Choice of share of Se replaced by S to reach a specified density for RbBSe3 (P2_1/c)

Using VASP with r2SCAN, a series of runs is made to locate the share of Se replaced by S at which the density of RbBSe3 (P2_1/c) matches 3.7 g/cm³ to within 0.1 g/cm³. Calculations can be run only at the following settings: 0, 25, 58.3, 83.3 and 100 %.

The first run, at 83.3 %, gives 2.9 g/cm³.

Too low so far. A second run, needed to establish the direction, is made at 25 % and returns 3.7 g/cm³. This falls within tolerance, so the search is complete after two runs.